Which of 8 films that contain germanium has an electron affinity of 2.91 eV, within 0.03 eV? We calculate the electron affinity with TPSS in VASP, one candidate at a time. The geometries are those relaxed beforehand with PBE.

Earlier calculations supply the band gaps listed here for all candidates.

```
candidate,crystal structure,film,band gap (eV)
Ge2SnTe3(010),Cm,4.3 Å,0.714
Si3Ge(010),P2_1/m,"7.8 Å, H-capped",1.765
HgGeAsN(11-20),P3m1,3.9 Å,1.677
SiGe(11-20),P3m1,"7.9 Å, H-capped",1.275
Ge2BiSbTe5(010),Cm,12.3 Å,0.749
In2Ge2O7(110),C2/m,16.0 Å,1.634
HfGeN2O(010),Cc,6.2 Å,2.080
SiGe2(100),Pmn2_1,"6.0 Å, H-capped",1.587
```

In films that contain germanium, a larger band gap usually comes with a smaller electron affinity, according to earlier results. The search relies on this.

The search begins with Ge2BiSbTe5(010), whose electron affinity is 3.96 eV. The result exceeds the target. We move to a larger band gap and pick SiGe2(100) (1.587 eV), which gives 3.17 eV. A linear estimate points to a band gap of roughly 1.863 eV. The closest remaining candidate is Si3Ge(010), with 1.765 eV. It yields 3.15 eV. That is too high, so the next candidate has a larger band gap: HfGeN2O(010), at 2.080 eV. It gives 2.90 eV. This is the crystal sought. The search takes four runs in all.